Objective: find the biaxial strain in the (001) plane at which the density of Ga2SbAs (P-4m2) reaches 5.282 g/cm³, within 0.010 g/cm³. Method: r2SCAN calculations in the unnamed plane-wave code. Only the settings -2.4, -1.2, 0, +1.2 and +2.4 % can be run.

The first run, at -1.2 %, gives 5.502 g/cm³.

The current value is too high. Since stretching a crystal usually lowers its density, the next run uses 0 %. It gives 5.425 g/cm³.

The last two runs, joined by a straight line, give an estimate of about +2.2 %. The next run is at +2.4 %, the nearest setting available, and gives 5.283 g/cm³.

This is within tolerance of the target, and the search ends.

The table below lists every run described above, in order of execution.

```
strain (%),density (g/cm³)
-1.2,5.502
0,5.425
2.4,5.283
```